Candidates for a given mean nearest-neighbour distance among crystals of space group Imm2

It is to be found which of 15 crystals of space group Imm2 reaches a mean nearest-neighbour distance of 2.574 Å to within 0.020 Å. For this, PET-MAD-S 1.6 calculations in UPET are run on one candidate at a time.

The mean atomic mass of each candidate is already known and is listed below.

```json
[
  {"candidate": "AlGaBP3", "mean atomic mass (u)": 33},
  {"candidate": "WSnTe2S2", "mean atomic mass (u)": 104},
  {"candidate": "Al5Sb3As2", "mean atomic mass (u)": 65},
  {"candidate": "Hf3Si3As8", "mean atomic mass (u)": 87},
  {"candidate": "Nb2P2SeS", "mean atomic mass (u)": 60},
  {"candidate": "AlIn2As2P", "mean atomic mass (u)": 73},
  {"candidate": "GePbC14", "mean atomic mass (u)": 28},
  {"candidate": "Hg5Te4S", "mean atomic mass (u)": 155},
  {"candidate": "Si3Ge2Sn", "mean atomic mass (u)": 58},
  {"candidate": "GaInBSb3", "mean atomic mass (u)": 93},
  {"candidate": "LaZn2Si2", "mean atomic mass (u)": 65},
  {"candidate": "Mg3Se2S", "mean atomic mass (u)": 44},
  {"candidate": "PtRu3", "mean atomic mass (u)": 125},
  {"candidate": "Ga3In2Sb3P2", "mean atomic mass (u)": 87},
  {"candidate": "ZnHg2Te2Se", "mean atomic mass (u)": 133}
]
```

Earlier results for crystals of space group Imm2 show that those with a higher mean atomic mass mostly have a larger mean nearest-neighbour distance. This trend is used to guide the choice of candidates. A first calculation was made for ZnHg2Te2Se, giving 2.675 Å. Since the result was too high, PtRu3 was chosen next for its lower mean atomic mass of 125 u. A value of 2.659 Å was obtained. The last result lies above the target, which points to a crystal with a lower mean atomic mass. WSnTe2S2, at 104 u, produces 2.565 Å. The result matches the target, 2.574 Å, and this crystal is accepted. The search is completed after three runs.